Finding the pressure that gives CoNi2RuSi8 (R-3m) a chosen mean nearest-neighbour distance

The question here is at which pressure the mean nearest-neighbour distance of CoNi2RuSi8 (R-3m) reaches 2.2702 Å, within 0.0030 Å. We answer it with PET-MAD-S 1.6 calculations in UPET 0.3.1. Keep in mind that runs are possible only at 0, 3, 6, 9 and 12 GPa, and at no other setting.

At 9 GPa, our first calculation comes out at 2.2833 Å. Here the physics tells us where to go: pressure usually brings the atoms closer together. Our value is too high, so we step to 12 GPa and get 2.2708 Å. That is within the tolerance, and the search stops after two runs.